# Screening crystals of the CdI2 type by entropy at 298 K

Using UPET 0.3.1 with PET-OMAD-S, candidates from 10 crystals of the CdI2 type are calculated one by one until the entropy at 298 K matches 32.6 J/(K·mol of atoms) within 0.7 J/(K·mol of atoms).

Earlier calculations give the volume per atom of each candidate, listed in the table below.

```
candidate  volume per atom (Å³)
IrRu2                    13.586
CaGe2                    22.470
Ta2C                     13.586
SrGe2                    24.668
CaSi2                    20.676
PdTe2                    23.755
Ag2O                     13.673
BaGe2                    26.938
V2C                      10.560
Ag2F                     14.337
```

The choice is guided by earlier results for crystals of the CdI2 type, where a higher entropy at 298 K is mostly found together with a larger volume per atom.

The first candidate is CaSi2, with an entropy at 298 K of 27.9 J/(K·mol of atoms).

Too low. A larger volume per atom is needed, so SrGe2 (24.668 Å³) is next, giving 39.3 J/(K·mol of atoms).

Next, a linear estimate from the last two results gives a volume per atom of about 22.322 Å³, so CaGe2 (22.470 Å³) is calculated. It gives 37.0 J/(K·mol of atoms).

After three runs, the search stops without a match. The results so far and the rule behind the search say that the wanted crystal should have a volume per atom between 20.676 Å³ and 22.470 Å³. None of the untried candidates falls in that range. The closest result was that of CaGe2, with 37.0 J/(K·mol of atoms).